Finding the strain along [010] under uniaxial stress that gives Pt2SiGe (Pmc2_1) a set volume per atom

PBE calculations in VASP are used to find the strain along [010] under uniaxial stress at which Pt2SiGe (Pmc2_1) has a volume per atom of 16.081 Å³, to within 0.010 Å³. Runs are limited to -4.5, -3, -1.5 and 0 %.

First run at 0 %: 16.157 Å³.

The value so far is too high. Since stretching a crystal usually gives it more volume, the next setting is -3 %, which gives 16.016 Å³.

From a linear estimate, the target lies at about -1.6 %. Running the nearest setting, -1.5 %: 16.085 Å³.

This meets the target within the tolerance, and no further runs are needed.